For HgS (zinc blende), we seek the share of Hg replaced by Cd that brings the density to 5.72 g/cm³, allowing a deviation of 0.10 g/cm³. The values come from Quantum ESPRESSO 7.5 calculations with LDA. Calculations are available at 0, 25, 50, 75 and 100 % and at no other settings.

Starting at 50 % gives a value of 6.44 g/cm³. With only one value, and that one above the target, the direction of the next step is not yet known. A run at 0 % is therefore added, giving 7.83 g/cm³.

Fitting a straight line to the last two runs gives an estimate of about 76 % for the target. With 75 % as the nearest available setting, the result is 5.73 g/cm³. This lies within the tolerance of the target, and the search ends after three runs.